The aim is to find which of 14 crystals that contain lanthanum has a density of states near the Fermi level of 0.10 states/eV per atom, within 0.01 states/eV per atom. The density of states near the Fermi level is calculated for one candidate at a time with revPBE in SIESTA 5.4.2. The calculations used crystal structures that had been relaxed beforehand with PBEsol. The following table gives the known mean atomic mass of each candidate.

```
candidate           mean atomic mass (u)
La2AlNiO6 (P4/mmm)                    46
LaSn2 (Cmmm)                         125
La2ScTiO6 (P4/mmm)                    47
La2MoN2O2 (P-6m2)                     62
La2TiFeO6 (P4/mmm)                    48
La2Al2I (P6_3/mmc)                    92
La2AlRuO6 (P4/mmm)                    50
LaZnSn (Ima2)                        108
LaZn (CsCl type)                     102
LaIrSi3 (I4mm)                        83
LaRhSi3 (I4mm)                        65
LaNiCu4 (Cmmm)                        75
LaYAu2Bi4 (P4mm)                     182
LaRuSi3 (I4mm)                        65
```

The choice was guided by earlier results for crystals that contain lanthanum, among which those with a higher mean atomic mass mostly also have a higher density of states near the Fermi level.

1. For the first candidate, LaZn, the result is 0.95 states/eV per atom.
2. Since the value is too high, the next candidate is La2AlNiO6, with a lower mean atomic mass of 46 u. Its result is 0.10 states/eV per atom.

The result for La2AlNiO6, 0.10 states/eV per atom, is close enough to 0.10 states/eV per atom, and the search ends here.